The in-plane stress of CoSi (P2_13) as a function of the biaxial strain in the (001) plane

The task is to find the biaxial strain in the (001) plane that brings the in-plane stress of CoSi (P2_13) to -4.1 GPa, within 0.4 GPa. Each run is a calculation with PET-OMat-S in UPET 0.3.1. Only the settings -1, -0.5, +0.5 and +1 % can be computed. Values between them are not available.

At +1 %, the starting point, the value is 3.7 GPa. The current value is too high. We recall that more stretching needs more tensile stress. This points to +0.5 % as the next setting, and the calculation gives 1.9 GPa. The last two runs define a straight line. It meets the target at roughly -1.17 %. The closest setting available is -1 %, with a result of -4.1 GPa. That value falls within the tolerance, and the search stops here.